To identify which of 11 crystals of space group R3m that contain sulfur had a formation energy of -0.635 eV/atom within 0.040 eV/atom, the candidates were calculated individually with r2SCAN+rVV10 in VASP 6.6.1. The mean atomic mass of each candidate was already known and is listed in the following table.

```
candidate,mean atomic mass (u)
In2CS,68.4
Zn3CdSeS3,60.5
GeSb2Te3S,104.4
Bi2Te2S,141.0
Sb2Te2S,106.2
MoTeS,85.2
Mo4TeS7,61.3
As2Te2S,87.4
MgPbS2,73.9
MgCdS2,50.2
Hg4SnTeS4,117.7
```

For crystals of space group R3m that contain sulfur, previous results indicated that the mean atomic mass and the formation energy mostly rose together, those with a higher mean atomic mass having a higher formation energy. This informed the selection. Starting with GeSb2Te3S, the calculation gave -0.153 eV/atom. Being too high, the result led to the choice of MgPbS2, a crystal with a lower mean atomic mass of 73.9 u, which yielded -1.025 eV/atom. By a linear estimate from the two latest results, the target corresponds to a mean atomic mass of about 87.5 u. The closest remaining candidate, As2Te2S at 87.4 u, yielded 0.009 eV/atom. A linear estimate based on the last two results gave a mean atomic mass of about 79.0 u. The candidate MoTeS, with 85.2 u, was closest and resulted in -0.619 eV/atom. This crystal matched the target of -0.635 eV/atom, and the search ended after four runs.